One at a time, 8 crystals that contain iodine are calculated with PET-OMAD-S in UPET 0.3.1 until one has a bulk modulus of 23.4 GPa, within 0.8 GPa. Values of formation energy for the candidates come from earlier calculations and are given below.

```
candidate	formation energy (eV/atom)
Cd2PI (P3m1)	-0.245
Pb4IBr7 (Cm)	-0.967
CsCuICl (P4/mmm)	-0.474
Mg4PI5 (P-62m)	-0.932
Na3LiI4 (P-43m)	-1.302
Cs2SnPbI6 (P4/m)	-1.116
Na3As2PI2 (Fmm2)	-0.469
CuI (zinc blende)	-0.248
```

For crystals that contain iodine, earlier results link a higher formation energy with a higher bulk modulus in most cases. That trend steers the choice of candidate.

The search starts with CuI, whose bulk modulus comes out at 48.8 GPa. Since the value is too high, Cs2SnPbI6 is chosen for its lower formation energy of −1.116 eV/atom. Its result is 16.4 GPa. A straight line through the two latest results meets the target at a formation energy of about −0.928 eV/atom. Mg4PI5 (−0.932 eV/atom) is the nearest still untried, and it gives 23.6 GPa. That result meets the target of 23.4 GPa, and the search stops after three runs.